The aim is to find the biaxial strain in the (0001) plane at which Al2In2SbN3 (P3m1) has a volume per atom of 16.10 Å³, to within 0.04 Å³. The runs use r2SCAN+D3(BJ) in VASP. Only the settings -3, -2, -1 and 0 % are available, so the search is limited to these values.

Run one is at 0 %. It gives 16.37 Å³.

Because stretching a crystal usually gives it more volume and the current value is too high, the next setting to try is -2 %. This yields 15.81 Å³.

The linear estimate from the last two runs puts the target near -1.0 %. We run at -1 %, the closest setting available, and get 16.09 Å³.

The result matches the target within the tolerance, so we stop here.

All runs so far are collected in the following table, in chronological order.

```
strain (%)  volume per atom (Å³)
0                          16.37
-2                         15.81
-1                         16.09
```